Candidates are drawn from 16 sheets that contain selenium, and for each in turn the electron affinity is calculated with PBEsol in GPAW 26.7.0. The aim is a value of 4.47 eV, within 0.06 eV. All structures used here had first been relaxed with PBE+D3(BJ).

The band gap of each candidate is known from earlier calculations and is listed below.

| candidate | form | band gap (eV) |
|---|---|---|
| Bi2TeSe2 | 3 layers | 0.612 |
| MoSeS | 2 layers | 0.843 |
| PtSe2 | 2 layers | 0.176 |
| WMoSe2S2 | single layer | 1.723 |
| PtSnSe4 | single layer | 0.761 |
| WMoSe4 | 2 layers | 1.090 |
| LiHf2CuSe5 | 2 layers | 0.247 |
| BiSbTeSe2 | single layer | 0.852 |
| ZrHf2Se6 | 3 layers | 0.159 |
| InSe | turned 180°, Se over In | 1.047 |
| HfSeS | parallel, S over S | 0.496 |
| Sc2CdSe4 | parallel, Se over Se | 1.221 |
| Pt2Se3S | single layer | 0.180 |
| Zr2HfSe6 | single layer | 0.345 |
| Hf2Se3S | 2 layers | 0.327 |
| Hf3Se2S4 | 2 layers | 0.662 |

Within sheets that contain selenium, earlier work shows that a smaller electron affinity is mostly found together with a larger band gap, and candidates are chosen accordingly. Starting with ZrHf2Se6, one obtains 5.29 eV. The result exceeds the target. The next candidate is therefore BiSbTeSe2, whose band gap is larger at 0.852 eV, and it yields 4.76 eV. Drawing a straight line through the two latest results gives a band gap of roughly 1.231 eV. Sc2CdSe4, with 1.221 eV, is nearest among those remaining and returns 4.32 eV. The straight line through the two most recent results meets the target at a band gap of about 1.095 eV. Nearest of the rest is WMoSe4, at 1.090 eV, with a result of 3.97 eV. Against expectation, the result for WMoSe4 is further off, and the band gap alone cannot be relied upon. With the result below the target, InSe follows, having a band gap of 1.047 eV, which is smaller. Its result is 4.46 eV. The result falls within the tolerance of the target, so this is the crystal being sought.